# Finding the biaxial strain in the (001) plane that gives LaH2 (fluorite) the right mean nearest-neighbour distance

The question is which biaxial strain in the (001) plane gives LaH2 (fluorite) a mean nearest-neighbour distance of 2.4073 Å, within a tolerance of 0.0010 Å. Each step is a calculation with LDA, carried out in VASP 6.6.1. Runs are available at 0, +1, +2 and +3 % and at no other settings.

The search begins at +1 %, where the result is 2.4131 Å.

So far the result is too high. Physics offers a guide here: stretching a crystal usually moves its atoms apart. Following that hint, the next run uses 0 % and yields 2.4071 Å. With that, the target of 2.4073 Å is met within the tolerance, and two runs turned out to be enough.